Using GLLB-SC in GPAW, runs on MoTe2 (P6_3/mmc) are made at several values of number of layers until the band gap comes to 1.342 eV, within 0.020 eV. All calculations start from geometries relaxed with rev-vdW-DF2. Only the settings 1, 2, 3 and 4 layers were available for the calculations.

The first run, at 1 layer, gave 1.613 eV. Because the first run was made at the extreme setting and its result was too high, the search can proceed in one direction only. The run at 2 layers followed and gave 1.460 eV. The target was approached but not reached. The next run was therefore made further along, at 3 layers, and it gave 1.330 eV. The result agrees with the target of 1.342 eV within the tolerance, so no further runs are needed. The search took three runs.